# Finding the biaxial strain in the (100) plane at which Mg2ZnO3 (I4/mmm) reaches a target mean nearest-neighbour distance

Which biaxial strain in the (100) plane gives Mg2ZnO3 (I4/mmm) a mean nearest-neighbour distance of 2.1402 Å? We accept results within 0.0020 Å. The calculations use MACE 0.3.16 with MACE-MPA-0. The available settings are -1, -0.5, 0, +0.5 and +1 %. Runs at any other setting are not possible.

We begin with 0 % and obtain 2.1302 Å. So far the result is too low. Because stretching a crystal usually moves its atoms apart, the next setting is +0.5 %. It gives 2.1399 Å. The result lies within the tolerance of the target value. We stop.